This search looked for a crystal among 9 crystals of space group Pmmm whose shear modulus came to 74.1 GPa within 1.0 GPa, calculating each candidate in turn with LDA in the unnamed code.

Earlier calculations had already given the mean nearest-neighbour distance of every candidate. These values were as follows.

| candidate | mean nearest-neighbour distance (Å) |
|---|---|
| MnGaNiRh | 2.518 |
| InNiCuPd | 2.618 |
| BaCaTiRuO6 | 2.075 |
| NiCuPdSb | 2.627 |
| Mn2FeCo | 2.371 |
| ScAl2InN4 | 2.135 |
| MnInNiRh | 2.624 |
| MnAlNiAu | 2.613 |
| MnAlNiIr | 2.530 |

The choice of candidates followed earlier results for crystals of space group Pmmm, in which a larger mean nearest-neighbour distance mostly came with a lower shear modulus.

The search started with Mn2FeCo, for which the result was 97.0 GPa. Since the value was above the target, the search moved to a larger mean nearest-neighbour distance with MnAlNiIr, at 2.530 Å, which gave 84.4 GPa. This was too high, so a crystal with a larger mean nearest-neighbour distance came next: MnAlNiAu, with 2.613 Å. It gave 73.8 GPa. The result matched the target of 74.1 GPa within the tolerance, so this crystal was the one sought.